The lattice parameter c of In2TeC (R-3m) should come to 21.172 Å, within 0.008 Å. I search over the pressure, with PBE in VASP. I can only run the calculation at 0, 0.5, 1 and 1.5 GPa.

I begin with 0 GPa and get 21.280 Å. So far the result is too high. I know that pressure usually shortens the lattice parameters. That points to 0.5 GPa, and there I got 21.224 Å.

A linear estimate gives about 0.96 GPa. I take 1 GPa, the nearest setting, and get 21.171 Å. This is close enough to 21.172 Å. The search ends after three runs.